Screening crystals of space group P3m1 that contain carbon for a given elastic constant C44

This section identifies which of 9 crystals of space group P3m1 that contain carbon reaches an elastic constant C44 of 154 GPa to within 3 GPa. Each candidate is calculated in turn with r2SCAN in the unnamed plane-wave code. For each candidate, the formation energy from earlier calculations is given below.

```
candidate   formation energy (eV/atom)
Si5SnC6                         -0.074
TiAl2Mo3C2                      -0.403
V2WCN2                          -0.874
Nb3Al2WC2                       -0.482
TiNb2SiC4                       -0.138
Zr2TaC2N                        -1.201
Hf2NbC2N                        -1.231
HfTa3Al2C2                      -0.671
Ta3WC2                          -0.565
```

The choice of candidates follows a trend from earlier results for crystals of space group P3m1 that contain carbon: a higher formation energy mostly comes with a lower elastic constant C44.

We start with TiAl2Mo3C2, which gives 148 GPa. Being below the target, the result calls for a lower formation energy. The next candidate, Nb3Al2WC2 at -0.482 eV/atom, gives 154 GPa. This crystal is therefore the one sought, found after two runs.